To find a band gap of 1.021 eV within 0.060 eV among 9 crystals of space group P-4m2 that contain sulfur, the candidates are calculated one by one with LDA in FLEUR MaX-R8.1. Structural relaxation preceded these calculations and was performed with PBEsol. The following table gives the known mean atomic mass of every candidate.

```
candidate,mean atomic mass (u)
Mg2SeS,39.9
Zn3HgS4,65.6
Pb2SeS,131.4
Hg2TeS,140.2
ZnCuS2,48.3
Hg2SeS,128.1
CdZnS2,60.5
MgHgS2,72.3
Zn2SeS,60.4
```

Among crystals of space group P-4m2 that contain sulfur, a higher mean atomic mass mostly goes with a smaller value of band gap, according to earlier results. The search makes use of this.

For Pb2SeS, the first candidate, the calculation gives 0.207 eV. This result is too low, so the next candidate has a lower mean atomic mass: MgHgS2, with 72.3 u. It gives 0.965 eV. This crystal matches the target 1.021 eV, so the search stops here after two runs.